## Finding the strain along [100] under uniaxial stress at which ZrHf2TiO8 (P-42m) reaches a given transverse strain

Search for the strain along [100] under uniaxial stress that brings the transverse strain of ZrHf2TiO8 (P-42m) to -0.32 %, within 0.04 %, using MACE-MPA-0+D3(BJ) calculations in MACE 0.3.16. Only -1.6, -0.8, +0.8 and +1.6 % can be run, and nothing else is available.

Starting at +1.6 % gives -0.44 %. The result is too low, and a crystal that is stretched in one direction usually shrinks across it. Moved to +0.8 % accordingly, which gives -0.22 %. Between +0.8 % and +1.6 % there is no further setting, and the target of -0.32 % sits between them. Neither result is within tolerance. Nearest: +0.8 %, giving -0.22 %. Interpolating linearly gives about +1.16 %.